Among 15 films with (11-20) faces, we search for one with a surface energy of 0.635 J/m², within 0.100 J/m². Candidates are calculated one at a time with PET-OMAD-S in UPET. Each candidate's mean nearest-neighbour distance, as obtained in earlier calculations, is given in the table.

| candidate | crystal structure | film | mean nearest-neighbour distance (Å) |
|---|---|---|---|
| TaP(11-20) | WC type | 11.5 Å | 2.492 |
| BN(11-20) | wurtzite | 12.7 Å | 1.520 |
| CaZn2P2(11-20) | P-3m1 | 4.0 Å | 2.427 |
| Al4Bi2SbP(11-20) | P3m1 | 6.5 Å | 2.567 |
| GaIn2Te2Se(11-20) | P3m1 | 6.3 Å | 2.781 |
| Al2GaIn2As5(11-20) | R3m | 8.4 Å | 2.496 |
| VMoN2(11-20) | P-6m2 | 7.0 Å | 2.006 |
| YSc(11-20) | WC type | 10.3 Å | 3.231 |
| Li5In4(11-20) | P-3m1 | 9.4 Å | 2.846 |
| Pb5Se2S3(11-20) | R-3m | 8.5 Å | 2.771 |
| ZrHf3CN3(11-20) | R3m | 4.9 Å | 2.186 |
| CsLuS2(11-20) | P6_3/mmc | 9.9 Å | 2.774 |
| InN(11-20) | wurtzite | 9.0 Å | 2.115 |
| TiNbCN(11-20) | R3m | 4.6 Å | 2.076 |
| ZrWC2(11-20) | P-6m2 | 7.6 Å | 2.118 |

Among films with (11-20) faces, a larger mean nearest-neighbour distance has mostly gone with a lower surface energy in earlier results. The search uses this as a guide.

1. First, CaZn2P2(11-20) is calculated: 0.818 J/m².
2. Too high, so we move to a larger mean nearest-neighbour distance: Al2GaIn2As5(11-20), with 2.496 Å, gives 0.594 J/m².

With the target of 0.635 J/m² met within tolerance, this crystal ends the search. In total, two runs were made.